I search for the thickness of a hydrogen-capped film with (110) faces at which the band gap of SiGe (zinc blende) comes to 3.2 eV, accepting a deviation of 0.1 eV. Each run is a GLLB-SC calculation in GPAW. I took the crystal structures from earlier relaxations with PBE. For the calculations, I am limited to 4, 6, 7.9 and 9.9 Å.

I start at 6 Å, which gives 2.4 eV. Too low. I need a second run to see which way to move, and at 9.9 Å I obtain 1.7 eV. The direction was wrong, so my next run is at 4 Å, on the opposite side, giving 3.2 eV. With this I have met the target of 3.2 eV after three runs.